At which biaxial strain in the (0001) plane does the mean nearest-neighbour distance of GaNi6Sn (P-6m2) reach 2.5446 Å, within 0.0004 Å? We answer this with PBE calculations in VASP 6.6.1. The calculations can be run at 0, +1.2, +2.4 and +3.6 % and at no other settings.

A first run at +1.2 % yields 2.5403 Å. Stretching a crystal usually moves its atoms apart. With the value so far too low, the search continues at +2.4 %, which yields 2.5438 Å. This moves toward the target without reaching it. Going on to +3.6 % gives 2.5448 Å. With this result inside the tolerance, the search is complete. An interpolation between the runs puts the exact value of 2.5446 Å at about +3.36 %.